We look for the biaxial strain in the (0001) plane that brings the volume per atom of Cu7Mo6 (R-3m) to 13.50 Å³, allowing a deviation of 0.03 Å³. The runs are PBEsol calculations carried out in VASP 6.6.1. Calculations are available only at 0, +1, +2 and +3 %, so the answer has to be chosen from among these settings.

We begin at 0 % and obtain 13.02 Å³. The result up to now is too low. It is known that stretching a crystal usually gives it more volume, so the setting should be changed in that sense, and we therefore try +1 %, obtaining 13.18 Å³. A straight line through the last two runs reaches the target at about +3.0 %. The nearest available setting is +3 %, which gives 13.52 Å³. This is within the tolerance, so the search ends here after three runs.